Using UPET with PET-OMAD-S, I determine at which biaxial strain in the (10-10) plane the volume per atom of Ge3C (P3m1) is 17.303 Å³, to within 0.040 Å³. The set of settings I can compute is fixed to -1.2, 0, +1.2 and +2.4 %, and no other setting can be checked.

I begin with a run at +1.2 % and obtain 17.052 Å³. The result so far is too low. Since stretching a crystal usually gives it more volume, I move to +2.4 %, which gives 17.291 Å³. With this the target is met, and I close the search after two runs.